We seek, among 12 films that contain indium, a crystal whose ionisation energy equals 5.54 eV to within 0.07 eV. Each candidate is computed in turn with LDA in VASP.

From earlier calculations, the band gap of every candidate is already known and is given in the following table.

| candidate | crystal structure | film | band gap (eV) |
|---|---|---|---|
| Al2InSb3(11-20) | P3m1 | 4.4 Å | 1.3 |
| InTlTe2(101) | I4/mcm | 8.1 Å | 0.7 |
| InCuO2(11-20) | P6_3/mmc | 4.9 Å | 0.3 |
| InP(10-10) | wurtzite | 14.3 Å | 0.9 |
| AlInSbP(11-20) | R3m | 8.4 Å | 0.9 |
| Al2InAs3(100) | I-4m2 | 4.1 Å | 1.6 |
| AlIn2As2P(010) | Cm | 8.2 Å | 1.2 |
| InAgAsI(11-20) | R3m | 6.5 Å | 0.9 |
| In2Si2O7(110) | C2/m | 15.4 Å | 2.4 |
| InAuCl2(001) | – | 9 Å, Au at the surface | 2.5 |
| AlIn3As4(010) | Cm | 10.5 Å | 0.7 |
| AlGaInN3(001) | P2_1 | 14.6 Å | 1.7 |

Guided by earlier results for films that contain indium, in which a larger band gap mostly accompanies a higher ionisation energy, the search picks candidates accordingly.

The calculation for AlGaInN3(001) comes first and returns 6.34 eV.

A smaller band gap is needed, and InP(10-10) (0.9 eV) is calculated next, returning 5.27 eV.

Next comes AlIn2As2P(010), whose band gap of 1.2 eV is closest to the linear estimate of 1.1 eV. Its result is 5.38 eV.

Linear estimation from the latest pair suggests a band gap near 1.6 eV, so Al2InAs3(100) (1.6 eV) is next, yielding 5.51 eV.

This identifies the crystal sought, which concludes the search.